The question considered here is which share of Ni replaced by Cu gives NiSi (P2_13) a lattice parameter a of 4.4979 Å, to within 0.0030 Å. It is answered with PBEsol calculations carried out in VASP 6.6.1. The set of settings at which calculations were possible is limited to 0, 6.25, 12.5 and 25 %.

Calculated at 6.25 %, the value is 4.4832 Å.

The value lies below the target. To establish the direction in which to proceed, a second run is made at 12.5 %, with the result 4.4977 Å. This value meets the target of 4.4979 Å within the tolerance, so no further runs are required.